On the strain along [1-100] under uniaxial stress required for a chosen effective hole mass in SiGe3O8 (R-3)

This study identifies, by calculation, the strain along [1-100] under uniaxial stress required for the effective hole mass of SiGe3O8 (R-3) to equal 0.847 mₑ within 0.004 mₑ. All runs use PBEsol as implemented in GPAW. The search is restricted to the discrete settings -1.6, -0.8, +0.8 and +1.6 %.

Starting at -1.6 %, we obtain 0.901 mₑ.

With the extreme setting yielding an excessive value in the first run, the remaining candidates all lie on a single side. The subsequent calculation at +0.8 % returns 0.847 mₑ.

The result agrees with 0.847 mₑ to within the tolerance, so the search ends here, after two runs in total.